**Screening crystals that contain selenium for a chosen longitudinal speed of sound**

We search 8 crystals that contain selenium for one with a longitudinal speed of sound of 3.7 km/s, within 0.1 km/s. Each candidate is calculated separately with PET-OMat-S in UPET. The table lists the known mean atomic mass of every candidate.

| candidate | structure | mean atomic mass (u) |
|---|---|---|
| In8CdHgSb8Se2 | Cm | 118.2 |
| Hg2SeS | P3m1 | 128.1 |
| MgCdHgSe3 | P3m1 | 95.7 |
| GaAgSe2 | I-42d | 83.9 |
| Li8Se3S | Pm-3m | 27.0 |
| Mg2SeS | P3m1 | 39.9 |
| ZnCuAgSnSe4 | C2 | 83.9 |
| Pd4Se3S5 | R3 | 68.6 |

We use a trend from earlier results for crystals that contain selenium: where the mean atomic mass is higher, the longitudinal speed of sound is mostly lower.

We calculate Hg2SeS first and get 3.0 km/s. Too low. Next is MgCdHgSe3, whose mean atomic mass is lower, at 95.7 u. The result is 3.4 km/s. A line through the last two points suggests a mean atomic mass of roughly 71.4 u. Among those left, Pd4Se3S5 is closest at 68.6 u and gives 4.1 km/s. Above target. GaAgSe2 has a higher mean atomic mass, 83.9 u, and gives 3.7 km/s. This is the crystal we wanted. We stop here.